We want the biaxial strain in the (100) plane at which VAlO4 (I-4m2) has a volume per atom of 10.455 Å³, with a tolerance of 0.008 Å³. Each run is a CHGNet 0.3.0 calculation in the chgnet package. For this question, the set of allowed settings is fixed: -0.5, 0, +0.5 and +1 %.

At +0.5 %, the first run gives 10.575 Å³. At this point the result is too high. It is known that stretching a crystal usually gives it more volume. Applying this, the next setting is -0.5 %, and the run gives 10.457 Å³. This is within the tolerance, so the search ends.